# Tuning the transverse strain of GaTlBi2 (P4/mmm) through the strain along [100] under uniaxial stress

The question was which strain along [100] under uniaxial stress brings the transverse strain of GaTlBi2 (P4/mmm) to −0.82 %, give or take 0.08 %. I answered it with PBEsol runs in GPAW 26.7.0. The calculations can only be done at -1.6, -0.8, +0.8 and +1.6 %, so those are the values to pick from.

The starting point was +0.8 %, which gave −0.46 %. We are too high at this point. It is known that a crystal that is stretched in one direction usually shrinks across it. That points to +1.6 %, which gives −0.84 %. This lies within the tolerance of the target. The search took two runs. Interpolating between runs, exactly −0.82 % would be reached at about +1.558 %.